### CdTe (wurtzite): the thickness of a film with (10-10) faces for a given minimum direct gap

Wanted is the thickness of a film with (10-10) faces at which the minimum direct gap of CdTe (wurtzite) comes to 1.048 eV, give or take 0.030 eV. The answer comes from calculations with PBE in Quantum ESPRESSO 7.5. Runs are possible only at 4, 8.1, 12.1 and 16.2 Å.

The first run is at 4 Å and gives 1.696 eV.
At the extreme setting of the first run, the value is too high. This leaves settings on one side only. The search moves to 8.1 Å. It gives 1.367 eV.
The step helped but did not reach the target. A further step to 12.1 Å gives 1.187 eV.
The last step went the right way, but not far enough. The next run goes further, to 16.2 Å. It gives 1.060 eV.
This lies within the tolerance. The search ends after four runs.

The table lists each run described above, in order.

| thickness (Å) | minimum direct gap (eV) |
|---|---|
| 4 | 1.696 |
| 8.1 | 1.367 |
| 12.1 | 1.187 |
| 16.2 | 1.060 |